Finding the share of Cl replaced by I that gives Ag5PS4Cl2 (Amm2) a chosen volume per atom

The question here is at which share of Cl replaced by I the volume per atom of Ag5PS4Cl2 (Amm2) reaches 22.169 Å³, within 0.100 Å³. I answered it with PBE calculations in VASP. We were limited to runs at 0, 25, 50, 75 and 100 %.

At 100 %, the first run gives 25.032 Å³. A value above the target at the end of the range leaves only one direction open. The run with 75 % comes next and gives 24.177 Å³. The last two runs define a straight line. This line reaches the target at roughly 16 %. The run at the nearest setting, 25 %, gives 22.771 Å³. Following a straight line through the last two points, the target lies near 4 %. The next run is therefore at 0 %. It gives 22.147 Å³. The result matches 22.169 Å³ within the tolerance. So the search stops after four runs.